The task is to find a crystal with an ionisation energy of 6.7 eV among 12 films that contain lead. A result within 0.1 eV counts. We run PBEsol in Quantum ESPRESSO, one candidate at a time. The table below lists the band gap for each candidate. These values come from earlier calculations.

```
candidate        crystal structure                    film  band gap (eV)
PbO2(001)                   rutile                   3.4 Å            1.1
CaPbF4(010)                 P2_1/m                   7.5 Å            4.7
Pb2TeS(11-20)                 P3m1                   6.5 Å            0.5
CdPb3Te4(100)                 C2/m                  21.9 Å            0.6
Pb5TeSe2S2(100)               I4mm                   4.3 Å            1.5
Sn4PbSe5(110)               I4/mmm                   6.0 Å            0.6
CdPbO2(010)                 P2_1/m                   6.0 Å            2.0
PbF2(010)                     Pnma                   7.7 Å            4.3
Pb5TeS4(110)                  I4/m                  20.1 Å            0.6
SnPb4Se5(110)               I4/mmm                   6.1 Å            0.9
PbTe(110)                rock salt                   9.1 Å            0.8
SrPbF4(110)                      –  8 Å, Pb at the surface            4.4
```

Among films that contain lead, a larger band gap mostly goes with a higher ionisation energy. This guides our choice.

We start with PbTe(110). The result is 4.7 eV.

Since the value is too low, a crystal with a larger band gap is chosen next. This is PbF2(010), with 4.3 eV, and it gives 6.6 eV.

We have found the crystal we were looking for. The search is over.